Find, with PET-OMat-S+D3(BJ) in UPET 0.3.1, the pressure that gives TaAsF8 (Cmmm) a change in volume per atom of -4.4 % within 0.3 %. Runs are possible only at 0.5, 1, 1.5 and 2 GPa.

A first run at 1.5 GPa yields -9.0 %. Too low, but which way to go is not yet known. At 0.5 GPa: -4.5 %. This matches -4.4 % within the tolerance. The search ends after two runs.